We seek the biaxial strain in the (0001) plane that brings the in-plane stress of TiNiO3 (R-3) to 9.3 GPa, within 0.9 GPa, using PET-OMat-S calculations in UPET. Only the settings -2.4, -1.2, +1.2 and +2.4 % are available for calculation.

The first run is at +1.2 % and gives 4.4 GPa. Result so far: too low. Known relation: more stretching needs more tensile stress. Next setting accordingly: +2.4 %. Value: 8.8 GPa. This is close enough to the target, and the search ends here after two runs.